Finding the share of Ge replaced by Sn that gives Mg2Ge (antifluorite) a chosen Young's modulus

We asked at which share of Ge replaced by Sn the Young's modulus of Mg2Ge (antifluorite) reaches 71.4 GPa, to within 0.2 GPa, and answered this with PBEsol calculations in VASP 6.6.1. The setting can take only the values 0, 25, 50, 75 and 100 %, and no other values were available for the calculations.

Starting at 25 %, we obtain 91.4 GPa. This lies above the target. To learn in which direction the value changes, a second run was made at 75 %, giving 71.9 GPa. The last step went in the right direction but not far enough, so the next run goes further, to 100 %. It gives 71.5 GPa. That result lies within the tolerance, so the search stops after three runs.

The table below lists all runs described above, in the order in which they were carried out.

| share replaced (%) | Young's modulus (GPa) |
|---|---|
| 25 | 91.4 |
| 75 | 71.9 |
| 100 | 71.5 |